# Screening films that contain magnesium for a required ionisation energy

The task is to find which of 12 films that contain magnesium has an ionisation energy of 9.5 eV, within 0.1 eV. The ionisation energy is computed with PBEsol in GPAW 26.7.0, one candidate at a time. For each candidate we already have the band gap from previous calculations, as listed here:

| candidate | crystal structure | film | band gap (eV) |
|---|---|---|---|
| MgZn2HgS4(11-20) | P3m1 | 7.8 Å | 2.0 |
| MgGeO3(0001) | R-3 | 9.2 Å | 3.8 |
| Mg3ZnO4(010) | C2/m | 6.0 Å | 1.5 |
| KMgAs(11-20) | P6_3mc | 8.9 Å | 0.7 |
| MgCu2O3(100) | Pmmn | 8.0 Å | 0.2 |
| Mg2Zn3SnO6(10-10) | – | 10 Å, Sn at the surface | 1.1 |
| Sr2MgWO6(100) | I4/m | 8.3 Å | 1.8 |
| MgHgTeSe(11-20) | P3m1 | 4.4 Å | 2.1 |
| MgF2(100) | rutile | 9.3 Å | 6.5 |
| MgSnO3(0001) | R-3 | 18.8 Å | 2.9 |
| CaMgO4(001) | P2_1/c | 7.8 Å | 3.0 |
| Mg3HgTe3S(11-20) | P3m1 | 11.1 Å | 1.5 |

For films that contain magnesium, previous results indicate that the ionisation energy mostly rises with the band gap: a larger band gap tends to mean a higher ionisation energy. The choice of candidate follows this trend. First up is MgHgTeSe(11-20), with a calculated ionisation energy of 5.8 eV. The result falls short, so we pick MgF2(100), with a larger band gap of 6.5 eV. Its result is 9.5 eV. This crystal falls within the tolerance of the target, so the search ends with it.